# Which of the crystals of space group I-42m has the wanted formation energy

Which of 14 crystals of space group I-42m has a formation energy of -0.87 eV/atom, within 0.10 eV/atom? The formation energy is calculated for one candidate at a time with PBE in GPAW. For each candidate, the mean atomic mass is known in advance, as listed below.

| candidate | mean atomic mass (u) |
|---|---|
| Mg2GaCuS4 | 38.76 |
| ScZn2CuSe4 | 69.39 |
| Sc2GaInCd2C4 | 54.73 |
| Cu2HgI4 | 119.33 |
| LaYAl2O6 | 37.78 |
| ScCd2CuS4 | 57.70 |
| Mn2Fe2Ni7Pt5 | 100.49 |
| NaLaPb2O6 | 67.23 |
| Zn2GaCuS4 | 49.03 |
| Zn2InCuSe4 | 78.13 |
| CdCu2PbTe4 | 119.64 |
| CaRu2PbO6 | 54.54 |
| SiSn7 | 107.38 |
| Zr3HfO8 | 48.35 |

Earlier work on crystals of space group I-42m shows a common tendency. Those with the higher mean atomic mass mostly also have the higher formation energy. The next candidate is chosen with this in mind.

A first calculation for Zn2InCuSe4 gives a formation energy of -0.57 eV/atom.

The value lies above the target. A lower mean atomic mass is called for, and NaLaPb2O6, at 67.23 u, gives -1.54 eV/atom.

By a linear estimate from the last two results, the target corresponds to a mean atomic mass near 74.76 u. The closest remaining candidate is ScZn2CuSe4 (69.39 u), which yields -0.83 eV/atom.

With this result the target is met within the tolerance. This crystal is the answer, and the search took three runs.